This section searches 8 crystals of space group P3m1 that contain nitrogen for a minimum direct gap of 1.7 eV, with a tolerance of 0.1 eV. Each candidate is calculated in turn with optB88-vdW using CP2K 2026.2. Before these calculations, all structures were relaxed with PBEsol. The following table gives the known mean atomic mass of every candidate.

| candidate | mean atomic mass (u) |
|---|---|
| Al2GaIn3N6 | 46.0 |
| ScGaN2 | 35.7 |
| GaInN2 | 53.1 |
| Sc3Al2GaN6 | 28.5 |
| Sc3AlIn2N6 | 39.6 |
| Y3Al2GaN6 | 39.5 |
| GaAlN2 | 31.2 |
| Al2GaBN4 | 23.8 |

For crystals of space group P3m1 that contain nitrogen, earlier results indicate that the mean atomic mass and the minimum direct gap mostly move in opposite directions: a higher mean atomic mass tends to accompany a smaller value of minimum direct gap. The choice of candidates follows this.

The calculation for Sc3AlIn2N6, taken first, yields 1.3 eV. The result lies below the target. The search therefore moves to ScGaN2, whose mean atomic mass is lower at 35.7 u, and obtains 2.4 eV. A linear estimate from the last two results puts the target near a mean atomic mass of 38.2 u. The nearest remaining candidate is Y3Al2GaN6 (39.5 u), which yields 1.7 eV. This crystal matches the target 1.7 eV, so the search stops here after three runs.